Target maximum atomic spin moment of MnS (rock salt) and the corresponding pressure

Calculations with HSEsol in VASP 6.6.1 were used to find the pressure at which MnS (rock salt) attains a maximum atomic spin moment of 4.36 μB, within 0.01 μB. The structures used had been relaxed beforehand with PBE. Only the values 0, 3, 6 and 12 GPa can be sampled in the calculations.

The search was begun at 0 GPa, where 4.53 μB was obtained. With the first run placed at the end of the range and its value found to be too high, the settings on one side were excluded. The calculation at 3 GPa followed and gave 4.50 μB. Since the last step approached the target without reaching it, the setting was moved further, to 6 GPa, yielding 4.48 μB. The change was in the correct direction but insufficient. A run at 12 GPa, further along, gave 4.35 μB. The value agrees with the target of 4.36 μB within the tolerance, and the search was therefore stopped after four runs. By interpolation between the runs, a value of exactly 4.36 μB would be reached at about 11.54 GPa.